Search for a target change in volume per atom among gallium-doped crystals that contain palladium

A crystal with a change in volume per atom of -0.81 % within 0.06 % is sought among 12 gallium-doped crystals that contain palladium. The calculations, performed one candidate at a time, employ PBEsol in VASP.

Previously calculated values of the distance to the site's neighbours are available for all candidates and are reported in the table that follows.

| candidate | crystal structure | defect | mean distance to neighbours (Å) |
|---|---|---|---|
| HfPdSi | Pnma | Ga-doped, cell of 24 atoms | 2.667 |
| Na2PdC2 | P-3m1 | Ga-doped, −2% biaxial strain in the (0001) plane, cell of 30 atoms | 1.844 |
| Cs2PdCl4 | P4/mmm | Ga-doped, cell of 28 atoms | 2.178 |
| HgPd | P4/mmm | Ga-doped, cell of 32 atoms | 2.825 |
| Al3Pd4Ge | R3 | Ga-doped, cell of 32 atoms | 2.615 |
| Pd2Pt | P-3m1 | Ga-doped, cell of 27 atoms | 2.725 |
| Pd2SiGe | P4mm | Ga-doped, cell of 32 atoms | 2.570 |
| Pd2Si | antifluorite | Ga-doped, cell of 24 atoms | 2.508 |
| ZnAl4Pd | R-3m | Ga-doped, cell of 24 atoms | 2.635 |
| AuPd | R-3m | Ga-doped, cell of 32 atoms | 2.773 |
| PdPtGe | P-62m | Ga-doped, cell of 27 atoms | 2.626 |
| Pd | fcc | Ga-doped, cell of 27 atoms | 2.715 |

Within gallium-doped crystals that contain palladium, a larger distance to the site's neighbours has mostly been found together with a smaller change in volume per atom in previous results, and this observation informs which candidate is examined next.

Calculation of the change in volume per atom of Ga-doped Al3Pd4Ge, the first candidate, gives -0.27 %.

With the result too high, Ga-doped AuPd is selected for its larger distance to the site's neighbours (2.773 Å). Its calculated value is -0.61 %.

The result being too high, the search proceeds to Ga-doped HgPd, whose distance to the site's neighbours of 2.825 Å is larger. It returns -0.84 %.

The target is reached by Ga-doped HgPd, which gives -0.84 %, after three runs in total.